### Search over pressure for a target density of CoBiSO2 (Pmm2)

For CoBiSO2 (Pmm2), the pressure was sought at which the density equalled 7.72 g/cm³ to within 0.03 g/cm³. The density was calculated with rev-vdW-DF2 using VASP 6.6.1. Runs were possible only at the following settings: 0, 1.5, 3 and 4.5 GPa.

A first calculation was carried out at 0 GPa and gave 7.39 g/cm³.

The current value was too low, and because pressure raises the density, the search turned to the side this implied. At 3 GPa the result was 7.72 g/cm³.

This met the target of 7.72 g/cm³ within the tolerance, and no further runs were made.